Finding a target minimum direct gap for GaAs (zinc blende) by varying the thickness of a film with (110) faces

Here we search for the thickness of a film with (110) faces that gives GaAs (zinc blende) a minimum direct gap of 1.45 eV, with a tolerance of 0.06 eV, by running HSE06@PBE calculations in GPAW. The structures used here were relaxed beforehand with PBE, another method. Runs are available at 4.1, 10.2, 16.3 and 22.4 Å and at no other settings.

To begin, we try 4.1 Å. The result is 2.37 eV. The value from the first run, made at the end of the range, is too high. The remaining settings all lie on one side, so 10.2 Å comes next. It yields 1.48 eV. This is within the tolerance of the target, so the search ends here after two runs.